## Which of the crystals of four elements has the wanted density

Among 11 crystals of four elements, a crystal with a density of 11.340 g/cm³, within 0.300 g/cm³, is sought. Each density comes from an r2SCAN+rVV10 calculation in VASP 6.6.1, done one candidate after another. For every candidate, the mean atomic mass is known in advance:

```
candidate          mean atomic mass (u)
PtSnSe2S2 (P3m1)                     89
GeSn2Se3S3 (Cm)                      71
TaNb3As2P2 (Cm)                      84
Hf2TaNiSi4 (Pm)                      89
WMo3Te6Se2 (P3m1)                   116
LaNbSi2O8 (I-4m2)                    35
WMoSn2Se8 (Imm2)                     96
InBAsN (Amm2)                        54
InCoAgAu (I-4m2)                    120
BiAsTe2S (R3m)                      114
MgCdSeS (P3m1)                       62
```

For crystals of four elements, earlier results indicate that the density is mostly higher where the mean atomic mass is higher, which informs the choice of candidate. GeSn2Se3S3 is the first candidate. Its density is 5.035 g/cm³. Since the result is too low, InCoAgAu is chosen for its higher mean atomic mass (120 u). It gives 11.844 g/cm³. Using a straight line through the last two results, the target mean atomic mass is about 116 u. Among the remaining candidates WMo3Te6Se2 is closest, at 116 u, and yields 7.900 g/cm³. Across three runs, the search did not find the wanted crystal. Going by the results and the guiding rule, its mean atomic mass ought to be between 116 u and 120 u. None of the untried candidates is in that range. The closest result came from InCoAgAu, at 11.844 g/cm³.